Finding the right basal-plane product of resistivity and mean free path among crystals that contain tellurium

We looked among 9 crystals that contain tellurium for one whose basal-plane product of resistivity and mean free path came to 17.0 ×10⁻¹⁶ Ω m², within 0.8 ×10⁻¹⁶ Ω m², calculating one candidate after another with rev-vdW-DF2 in VASP.

The table below shows the volume per atom for every candidate, taken from earlier calculations.

| candidate | structure | volume per atom (Å³) |
|---|---|---|
| ZrPdTe4 | P-3m1 | 27.52 |
| IrTe2 | CdI2 type | 24.62 |
| HfPdTe4 | P-3m1 | 27.63 |
| CoTe2 | CdI2 type | 22.43 |
| PdTe2 | CdI2 type | 24.70 |
| RhTe2 | CdI2 type | 24.15 |
| PtTe2 | CdI2 type | 25.09 |
| ZrMoTe4 | P-6m2 | 27.53 |
| HfTe2 | CdI2 type | 29.77 |

Among crystals that contain tellurium, a larger volume per atom had mostly gone together with a larger basal-plane product of resistivity and mean free path in earlier results. The search made use of this.

1. The search began with CoTe2, which gave 11.9 ×10⁻¹⁶ Ω m².
2. The value was too low, pointing to a larger volume per atom. The next candidate, RhTe2 with 24.15 Å³, gave 10.6 ×10⁻¹⁶ Ω m².
3. RhTe2 went against the rule of thumb and moved the result away from the target. Other factors besides the volume per atom were at work, and the search continued. Since the value was below the target, PtTe2 was tried next, with a larger volume per atom of 25.09 Å³. The result was 16.5 ×10⁻¹⁶ Ω m².

With that result, the search had found its crystal after three runs.